## Finding the pressure that gives WCS (C2/m) a chosen lattice parameter a

The aim is to find the pressure at which the lattice parameter a of WCS (C2/m) reaches 8.376 Å, within 0.003 Å. Calculations with PBE in VASP 6.6.1 answer this. Runs could be carried out at 0, 2.5, 5, 7.5 and 10 GPa and at no other setting.

At 0 GPa, the result is 8.392 Å.
The value obtained so far was too high. It is known that pressure usually shortens the lattice parameters. The next run therefore used 2.5 GPa, on the side this points to. It gave 8.375 Å.
With 8.375 Å at 2.5 GPa, the target is reached. This took two runs.
An interpolation between the runs places the exact value of 8.376 Å at about 2.35 GPa.